The task is to find the strain along [0001] under uniaxial stress at which the volume per atom of Mn3CrGe4 (R3) reaches 13.461 Å³, within 0.009 Å³. Calculations with PBE in Quantum ESPRESSO answer it. The search is limited to -3.6, -2.4, -1.2 and 0 %. Runs cannot be made at any other setting.

The first run is at 0 %. It gives 13.522 Å³. The value so far is too high. It is known that stretching a crystal usually gives it more volume. The next setting is therefore -2.4 %. It gives 13.408 Å³. The last two runs suggest, on a straight line, a setting of about -1.3 %. The nearest available one is -1.2 %. At -1.2 %, the value is 13.463 Å³. That is close enough to 13.461 Å³. No further runs are needed.